The aim is a minimum direct gap of 3.308 eV for SnCO4 (I-4), within 0.004 eV, and the setting to vary is the biaxial strain in the (001) plane. Each run is a PBE calculation in GPAW. Runs are possible at -2.4, -1.2, 0, +1.2 and +2.4 %, and at no other settings.

My first calculation is at +1.2 %. It gives 3.281 eV. The result lies below the target, and a second run is needed to find the direction. At +2.4 % it comes out at 3.249 eV. A linear estimate based on the last two runs points to about +0.2 %. At 0 %, the nearest available setting, the result is 3.310 eV. That is within the tolerance, so I stop here.